The question addressed here is which thickness of a film with (100) faces yields a mean nearest-neighbour distance of 2.628 Å for TaMo (Cmmm), within 0.003 Å. It is answered by PBEsol calculations in Quantum ESPRESSO 7.5. Runs are possible at 6.4, 8, 9.6 and 11.2 Å only, and no other settings were considered.

At 11.2 Å, a value of 2.677 Å is obtained. A value that was too high was obtained at the extreme setting used first, so that only one side of the range was left to be searched. The calculation with 8 Å gave 2.651 Å. The change moved the result towards the target without reaching it, so the setting is advanced further to 6.4 Å. This gives 2.627 Å. The target value, 2.628 Å, is thus reached within the tolerance, and the search was stopped.